We search 10 single layers for an effective hole mass of 0.551 mₑ, allowing a deviation of 0.070 mₑ. The calculations, one candidate at a time, use PBEsol in GPAW. Earlier calculations already give the band gap for each candidate, as listed in the following table.

```
candidate	band gap (eV)
Ga2Sb2Te2SeS3	0.638
Al4TeSeS2	1.192
AsCl3	2.962
ScGeBiSe4	0.965
BiSb5Te7Se2	0.551
MgH2O2	3.353
In2Si2TeS5	1.667
In2Si2Te5S	0.777
Mg2Br3F	2.339
LiNbCl6	2.196
```

We can guide the search with a trend seen in earlier results for single layers: where the band gap is larger, the effective hole mass is mostly larger as well.

As a first candidate we take BiSb5Te7Se2, which gives 0.339 mₑ.

Since we are below the target, the next candidate should have a larger band gap. We choose In2Si2Te5S, whose band gap is 0.777 eV, and get 0.206 mₑ.

The result for In2Si2Te5S moved away from the target, against the rule of thumb, so the band gap is not all that counts. We continue the search. Because the value is below the target, we look for a larger band gap and take Al4TeSeS2 (1.192 eV). Its result is 0.224 mₑ.

Too low. A crystal with a larger band gap should bring us closer, so we try In2Si2TeS5 with 1.667 eV, which gives 0.492 mₑ.

With this result the search is over, because this crystal is the one being sought.